# Which of the crystals that contain copper reaches a chosen Debye temperature

Which of 9 crystals that contain copper has a Debye temperature of 407.7 K, within 9.0 K? We calculate the Debye temperature with PET-OMat-S in UPET 0.3.1, one candidate at a time.

Before any calculation, we have the mean atomic mass of every candidate, as follows.

| candidate | mean atomic mass (u) |
|---|---|
| FeCuAuPt (Pmm2) | 127.9 |
| Co4CuIrWMo (Pm) | 96.4 |
| AlCuIrRu (P4mm) | 96.0 |
| ZnCuAgSiTe4 (I-4) | 96.9 |
| NiCuRh (P3m1) | 75.0 |
| NiCuAg (P3m1) | 76.7 |
| Ti2CuW (P4/mmm) | 85.8 |
| In3Cu2Au2Sn (Pmm2) | 123.0 |
| Co2Ni3Cu3 (P-4m2) | 60.6 |

The choice of the next candidate follows a trend seen in earlier results for crystals that contain copper: a higher mean atomic mass mostly comes with a lower Debye temperature.

A first calculation, for AlCuIrRu, returns 361.3 K.

We are below the target and move to NiCuAg, whose mean atomic mass of 76.7 u is lower. This gives 319.6 K.

Contrary to the rule of thumb, NiCuAg takes us further from the target. The mean atomic mass alone does not decide the outcome, and the search goes on. Since the result falls short of the target, the next candidate has a lower mean atomic mass. We take Co2Ni3Cu3 (60.6 u) and find 424.6 K.

This result is too high, so we turn to a crystal with a higher mean atomic mass: NiCuRh, whose mean atomic mass is 75.0 u. It gives 413.9 K.

With this crystal the search reaches its goal. It takes four runs in all.